Finding a target surface energy among films with (11-20) faces

The runs below search 12 films with (11-20) faces for one whose surface energy is 2.015 J/m², allowing 0.070 J/m² either way. Each run covers one candidate and uses SevenNet-l3i5 in SevenNet 0.13.0.

Previous calculations provide the mean nearest-neighbour distance of each candidate. They are summarised in the table below.

| candidate | crystal structure | film | mean nearest-neighbour distance (Å) |
|---|---|---|---|
| Y2C(11-20) | R-3m | 8.9 Å | 2.3338 |
| K2Ba3Sr3(11-20) | R3m | 7.1 Å | 4.2081 |
| ZnAl(11-20) | R-3m | 7.2 Å | 2.7102 |
| TaNb3N4(11-20) | P-6m2 | 4.5 Å | 2.0674 |
| TiSiN2(11-20) | R-3m | 5.6 Å | 1.8827 |
| CoPtSeO(11-20) | R3m | 4.7 Å | 2.0401 |
| MgZn3O4(11-20) | P3m1 | 6.5 Å | 1.9305 |
| InAlSb2(11-20) | P3m1 | 6.7 Å | 2.7066 |
| CoNiPt(11-20) | P3m1 | 4.0 Å | 2.3752 |
| CrMo3C2N2(11-20) | P-6m2 | 5.6 Å | 2.0183 |
| TiSiC2(11-20) | P3m1 | 9.7 Å | 1.8836 |
| Ti2PBr(11-20) | P-6m2 | 10.1 Å | 2.5112 |

Among films with (11-20) faces, earlier results suggest that the surface energy mostly falls as the mean nearest-neighbour distance rises. The search uses this to choose the next candidate. First, CrMo3C2N2(11-20) is calculated. Its surface energy is 2.281 J/m². That is above the target. The next candidate therefore has a larger mean nearest-neighbour distance: CoNiPt(11-20), at 2.3752 Å, which gives 2.050 J/m². With this result the search is complete. It took two runs in total.